# Finding the thickness of a film with (001) faces at which Ta (bcc) reaches a target mean nearest-neighbour distance

The goal is a mean nearest-neighbour distance of 2.75 Å for Ta (bcc), within 0.01 Å, by adjusting the thickness of a film with (001) faces. The runs below were done with PET-OMat-S in UPET 0.3.1. Of all the settings one might want, only 4.9, 8.2, 11.5 and 14.8 Å can actually be computed.

The first run, at 11.5 Å, gives 2.81 Å.

This is too high. One run does not show which direction to move in, so the second run is at 14.8 Å, giving 2.82 Å.

Since the value moved away from the target, the next run is at 4.9 Å, in the opposite direction. It gives 2.75 Å.

That counts as a match for the target, and the search is finished after three runs.